The task was to identify which of 11 films with (11-20) faces has a surface energy of 1.20 J/m² within 0.04 J/m². The surface energy was computed successively for individual candidates with PBEsol in VASP.

Values of the mean nearest-neighbour distance from earlier calculations are collected for all candidates in the following table.

<table>
<tr><th>candidate</th><th>crystal structure</th><th>film</th><th>mean nearest-neighbour distance (Å)</th></tr>
<tr><td>NbVN2(11-20)</td><td>P3m1</td><td>4.6 Å</td><td>1.8830</td></tr>
<tr><td>LaYS3(11-20)</td><td>P3m1</td><td>9.0 Å</td><td>2.6632</td></tr>
<tr><td>ScZnAlO4(11-20)</td><td>R3m</td><td>4.9 Å</td><td>1.8504</td></tr>
<tr><td>LiSbTe2(11-20)</td><td>R-3m</td><td>4.3 Å</td><td>2.7400</td></tr>
<tr><td>NiSnSb2(11-20)</td><td>R3m</td><td>6.3 Å</td><td>2.5860</td></tr>
<tr><td>Li(11-20)</td><td>R-3m</td><td>4.6 Å</td><td>2.9678</td></tr>
<tr><td>CoPtSeO(11-20)</td><td>R3m</td><td>9.2 Å</td><td>2.0008</td></tr>
<tr><td>Mg2Zn3Se2S3(11-20)</td><td>R3m</td><td>5.9 Å</td><td>2.3442</td></tr>
<tr><td>AlBAsN(11-20)</td><td>R3m</td><td>9.8 Å</td><td>1.7387</td></tr>
<tr><td>HgCdTe2(11-20)</td><td>P3m1</td><td>9.2 Å</td><td>2.7652</td></tr>
<tr><td>In3SbAsP(11-20)</td><td>P3m1</td><td>8.7 Å</td><td>2.6113</td></tr>
</table>

The choice of candidates was guided by earlier results for films with (11-20) faces, in which a larger mean nearest-neighbour distance mostly goes with a lower surface energy. The calculation for LaYS3(11-20), taken first, gives 0.67 J/m². Since the result is too low, CoPtSeO(11-20), whose mean nearest-neighbour distance is smaller at 2.0008 Å, was calculated next, giving 0.68 J/m². With the value below the target, the search moved to AlBAsN(11-20), a crystal with a smaller mean nearest-neighbour distance (1.7387 Å), which gives 1.19 J/m². The result lies within the tolerance, and this crystal is therefore the one sought.